Question: which of 14 films with (10-10) faces has a surface energy of 1.424 J/m², within 0.070 J/m²? The surface energy is calculated for one candidate at a time, with PBE in Quantum ESPRESSO.

Listed here: mean nearest-neighbour distance for every candidate, taken from earlier calculations.

\begin{tabular}{lrrr}
\hline
candidate & crystal structure & film & mean nearest-neighbour distance (Å) \\
\hline
In3Pd2(10-10) & P-3m1 & 12.0 Å & 2.750 \\
NbN(10-10) & NiAs type & 7.7 Å & 2.156 \\
Pb3Te2S(10-10) & P-3m1 & 7.8 Å & 2.949 \\
GaN(10-10) & wurtzite & 13.9 Å & 1.923 \\
AlN(10-10) & wurtzite & 13.6 Å & 1.861 \\
AlCo(10-10) & R-3m & 5.5 Å & 2.399 \\
AlAg(10-10) & P-3m1 & 7.7 Å & 2.700 \\
CsInI2(10-10) & P-3m1 & 13.4 Å & 3.494 \\
Al3Cu2(10-10) & P-3m1 & 7.2 Å & 2.486 \\
NiRu(10-10) & R-3m & 4.5 Å & 2.466 \\
HfSiO4(10-10) & P6\_3mc & 5.1 Å & 1.697 \\
NbMnP2(10-10) & P-3m1 & 5.7 Å & 2.393 \\
RhBi(10-10) & NiAs type & 3.6 Å & 2.753 \\
Sc2Pb(10-10) & P6\_3/mmc & 4.4 Å & 3.028 \\
\hline
\end{tabular}

Choice of candidate uses a trend from earlier results: among films with (10-10) faces, those with a larger mean nearest-neighbour distance mostly have a lower surface energy.

Run 1 is AlCo(10-10). Result: 1.697 J/m². To bring the value down, Al3Cu2(10-10) is chosen (mean nearest-neighbour distance 2.486 Å, larger). Result: 1.394 J/m². That matches. Search done after two runs.